The aim was to find the strain along [100] under uniaxial stress at which the density of TiSi2 (Fddd) reached 4.084 g/cm³ within 0.004 g/cm³. This was determined from PBE calculations in GPAW 26.7.0. The grid of settings comprised -1.5, -0.75, 0, +0.75 and +1.5 % only.

Starting at 0 %, we obtained 4.053 g/cm³. The run so far had given a value that was too low. The next setting, -0.75 %, was taken on the side indicated because stretching a crystal usually lowers its density. It yielded 4.074 g/cm³.

Since the previous step was in the correct direction but too small, a run at -1.5 %, further along, was carried out. It yielded 4.096 g/cm³. The search ended without a suitable setting. The results for the neighbouring settings -1.5 % and -0.75 % bracketed the target of 4.084 g/cm³, yet both lay outside the tolerance. Of the two, -0.75 % came closest, giving 4.074 g/cm³, and a straight line between them reached the target at roughly -1.09 %.